## ZnSnO3 (R-3): choosing the thickness of a film with (0001) faces to reach a target minimum direct gap

This section describes a search: at which thickness of a film with (0001) faces does the minimum direct gap of ZnSnO3 (R-3) come to 1.992 eV, within 0.050 eV? The calculations were done with PBEsol+D3(BJ), using SIESTA. All structures used here were first relaxed with PBEsol. For this question the available settings are 4.7, 9.4, 14 and 18.7 Å. Intermediate values cannot be run.

The search begins at 4.7 Å, with a result of 2.781 eV. Because the first run already sat at the end of the range and came out too high, every remaining setting lies on one side of it. We therefore continued with 14 Å and obtained 1.966 eV. That is close enough to the target of 1.992 eV, and the search stops after two runs.